The search covers 11 crystals of two elements and looks for a shear modulus of 62.16 GPa, allowing 2.00 GPa. Candidates are calculated singly with r2SCAN, using the unnamed code. For each candidate, the volume per atom is known from previous calculations. The values are as follows.

```
candidate,volume per atom (Å³)
Y2O3 (R-3c),14.555
Mg3Bi2 (P-3m1),27.912
AlPd (R-3m),14.619
SiGe (R-3m),21.388
CaLi (CsCl type),32.111
ZrZn2 (cubic Laves),16.475
LaSe (rock salt),28.472
SiGe (C2/m),21.348
VSi2 (P6_222),12.492
Nb3W5 (R32),16.886
NbN (wurtzite),13.129
```

Among crystals of two elements, earlier results show that those with a larger volume per atom mostly have a lower shear modulus. This guides the choice of the next candidate.

The search starts with CaLi, and the calculation gives 8.52 GPa. With the last result too low, SiGe (R-3m) is chosen next for its smaller volume per atom of 21.388 Å³. Its calculation gives 62.67 GPa. The result matches the target of 62.16 GPa within the tolerance, so the search stops with this crystal.